### Finding the strain along [100] under uniaxial stress that gives W3MoO12 (I4mm) a set reflectance at 589 nm

The task was to find the strain along [100] under uniaxial stress that brought the reflectance at 589 nm of W3MoO12 (I4mm) to 17.52 %, within 0.09 %. Calculations were done with HSE06 in VASP 6.6.1. The search was limited to the settings for which runs were possible, namely -2.4, -1.2, 0, +1.2 and +2.4 %.

We started at 0 %, which gave 17.84 %. The value was above the target, and the direction was not yet known, so we tried -1.2 % next. This gave 17.47 %. It was within the tolerance, so the search stopped there.